### Finding the biaxial strain in the (0001) plane that gives ZrPCl (P3m1) a prescribed band gap

For ZrPCl (P3m1), the band gap depends on the biaxial strain in the (0001) plane. The aim is to find the setting that gives 2.280 eV within a tolerance of 0.010 eV, and G0W0@PBE calculations in ABINIT 10.8.3 are used for this. All structures used here had been relaxed beforehand, with PBE+D3(BJ). The settings at which a calculation may be performed are restricted to -1.6, -0.8, 0, +0.8 and +1.6 %.

A first run is made at 0 %, and a value of 2.347 eV is obtained. The value exceeds the target, but one run does not show which way to go. A further run at -0.8 % is made, and 2.283 eV is obtained. This is within the tolerance, and the search is ended.